We looked for a crystal with a maximum zone-centre phonon frequency without LO shift of 637.29 cm⁻¹, within 20.00 cm⁻¹, among 9 crystals of space group P312. Each candidate was calculated in turn with PBE in VASP 6.6.1.

The table below lists the bulk modulus of the candidates, taken from earlier calculations.

```
candidate  bulk modulus (GPa)
NaCaLaI6                16.39
NaCaLaCl6               24.47
Ta6CN2                 280.40
KAuSeO6                 53.43
CdMoSnO6               102.88
TaPbAsO6               101.65
CaNbAsO6               104.34
NaCaLaBr6               20.33
BaNbAsO6                93.25
```

The selection was guided by earlier results for crystals of space group P312, in which the maximum zone-centre phonon frequency without LO shift was mostly higher where the bulk modulus was higher.

A first calculation, for CdMoSnO6, gave a maximum zone-centre phonon frequency without LO shift of 708.40 cm⁻¹.

As the value was above the target, BaNbAsO6 was calculated next, having a lower bulk modulus, 93.25 GPa. It gave 708.47 cm⁻¹.

The calculation for BaNbAsO6 went against the rule of thumb and led away from the target. Evidently more than the bulk modulus mattered. The search went on. Since the result was too high, the search moved to KAuSeO6, a crystal with a lower bulk modulus of 53.43 GPa. Its value was 636.47 cm⁻¹.

The crystal examined last was accordingly the one being looked for.